For Cu2ZnSnSe4 (I-42m), the biaxial strain in the (110) plane is varied until the in-plane stress equals 1.21 GPa within 0.20 GPa. Each run is an r2SCAN calculation in the unnamed plane-wave code. Runs are available only at the following settings: -2, -1, +1 and +2 %.

A first calculation at +2 % returns 2.25 GPa. Value so far: too high. Known behaviour: more stretching needs more tensile stress. Next setting: +1 %, result 1.15 GPa. This is within tolerance of the target, and the search ends.